Among 17 crystals that contain germanium, one with an elastic constant C13 of 28.5 GPa, within 5.0 GPa, was sought by calculating candidates in sequence with UPET 0.3.1 and PET-OMat-S. Earlier calculations give the volume per atom for every candidate, as shown below.

```json
[
  {"candidate": "Ge2Sn3", "structure": "P4/mbm", "volume per atom (Å³)": 24.7},
  {"candidate": "Al4GeC2", "structure": "R3m", "volume per atom (Å³)": 14.5},
  {"candidate": "HfTiGe", "structure": "R3m", "volume per atom (Å³)": 20.0},
  {"candidate": "NiRuGe4", "structure": "R-3m", "volume per atom (Å³)": 16.6},
  {"candidate": "NiMoGe4", "structure": "R-3m", "volume per atom (Å³)": 16.8},
  {"candidate": "WMoSi2Ge2", "structure": "P4mm", "volume per atom (Å³)": 14.5},
  {"candidate": "Co3Ni3RuGe", "structure": "R3", "volume per atom (Å³)": 11.9},
  {"candidate": "NbW2Si3Ge3", "structure": "I4mm", "volume per atom (Å³)": 14.9},
  {"candidate": "Pd4SiGe3", "structure": "R3", "volume per atom (Å³)": 15.8},
  {"candidate": "GePb4Te5", "structure": "R-3m", "volume per atom (Å³)": 33.7},
  {"candidate": "VGeSnC", "structure": "P3m1", "volume per atom (Å³)": 18.6},
  {"candidate": "Ti4AlGeC2", "structure": "P-6m2", "volume per atom (Å³)": 13.7},
  {"candidate": "Ni6SiGe2", "structure": "P-6", "volume per atom (Å³)": 11.7},
  {"candidate": "Si7Ge3", "structure": "R3m", "volume per atom (Å³)": 21.3},
  {"candidate": "Pd3Pt3Si2Ge", "structure": "P-62m", "volume per atom (Å³)": 15.2},
  {"candidate": "Pd3Pt2Ge2Sn3", "structure": "P3m1", "volume per atom (Å³)": 20.8},
  {"candidate": "SrHfZn6Ge3", "structure": "P-6", "volume per atom (Å³)": 18.5}
]
```

Earlier results show a tendency among crystals that contain germanium: a larger volume per atom mostly goes with a lower elastic constant C13. This served as a guide for the choice. I began with NiRuGe4, which gave 98.0 GPa. This is too high, so I turned to a crystal with a larger volume per atom: Ge2Sn3, whose volume per atom is 24.7 Å³. It gave 45.3 GPa. With the result too high, a larger volume per atom was called for, and GePb4Te5 (33.7 Å³) came next, giving 31.4 GPa. Its value matches the target of 28.5 GPa within the tolerance, so this is the crystal I was looking for.